For ZnPbS2 (Cm), the question is which biaxial strain in the (010) plane brings the in-plane stress to -0.51 GPa, within 0.10 GPa. Runs with PBEsol in SIESTA settle it. For this question the available settings are -1.5, -0.75, +0.75 and +1.5 %, and the answer must be drawn from among them.

The search starts at -1.5 %, where the calculation gives -1.03 GPa. The value so far is too low. Since more stretching needs more tensile stress, the next setting lies on the side that corrects this, and it is +0.75 %. It gives 0.46 GPa. By a linear estimate from the two latest runs the target lies at about -0.71 %, so the next run is made at -0.75 %, the nearest setting available. It gives -0.55 GPa. The target of -0.51 GPa is thus met within the tolerance, and the search ends.